The task is to find the strain along [110] under uniaxial stress for which the minimum direct gap of CdPbF4 (P4/mmm) equals 3.438 eV, allowing 0.006 eV. Runs are done with PBE in CP2K. We are restricted to -1.5, 0, +1.5 and +3 %. Any other setting cannot be run.

Starting at 0 % gives 3.471 eV.

Too high so far, and one run does not show which way to move. Second run at -1.5 %: 3.503 eV.

A straight line through the last two runs reaches the target at about +1.5 %. Nearest available setting is +1.5 %, which gives 3.434 eV.

Inside the tolerance, so search finished. Total: three runs.